## Screening of films with (110) faces for a target ionisation energy

Which of 15 films with (110) faces has an ionisation energy of 6.356 eV within 0.100 eV? Candidates are calculated one after the other with PBEsol in VASP.

Values of mean nearest-neighbour distance for each candidate, from earlier calculations, are listed below.

```
candidate         crystal structure                     film  mean nearest-neighbour distance (Å)
ScPdSb(110)                       –   9 Å, Sb at the surface                               2.6467
NaCl(110)                 rock salt                    4.0 Å                               2.6354
CsTlICl(110)                   P4mm                   10.3 Å                               3.1329
Cd2As2SeO6(110)                   –  11 Å, Se at the surface                               1.8470
In2Ge2O7(110)                  C2/m                    5.2 Å                               1.8264
InAgSe2(110)                  I-42d                    6.4 Å                               2.5535
KTi2AlO6(110)                  Amm2                    4.3 Å                               1.8361
SnS2(110)                     I-42d                   12.2 Å                               2.3623
Hf3Sn3S10O2(110)                  –    8 Å, O at the surface                               2.3160
Pb2TeS(110)                  P4/mmm                    9.4 Å                               2.9509
LiAgTe(110)            half-Heusler                   11.5 Å                               2.7587
MgSiAs2(110)                  I-42d                    6.3 Å                               2.3877
PdPtS2(110)                    Pmm2                    9.0 Å                               2.2626
HfSnS4(110)                    Imma                    7.7 Å                               2.4387
ZrSiO4(110)                       –    9 Å, O at the surface                               1.7210
```

The selection uses a trend from earlier results for films with (110) faces: where the mean nearest-neighbour distance is larger, the ionisation energy is mostly lower. LiAgTe(110) is calculated first and gives 4.333 eV. Since the value is below the target, KTi2AlO6(110) is chosen next for its smaller mean nearest-neighbour distance of 1.8361 Å. It yields 6.320 eV. Result: KTi2AlO6(110), with 6.320 eV. The target of 6.356 eV is met after two runs.